The goal is a volume per atom of 21.39 Å³ for LiZnSb (P4/nmm), within 0.02 Å³. We change the biaxial strain in the (100) plane and calculate the volume per atom with MACE-MPA-0, using MACE 0.3.16. The available settings are 0, +0.5, +1 and +1.5 %. No other values can be used.

At 0 %, the first run gives 20.96 Å³.

So far the result is too low. We use a known fact here: stretching a crystal usually gives it more volume. This points to +1 %, which gives 21.24 Å³.

A straight line through the last two points crosses the target near +1.54 %. The closest setting we can run is +1.5 %. It gives 21.38 Å³.

That meets the target of 21.39 Å³. No more runs are needed.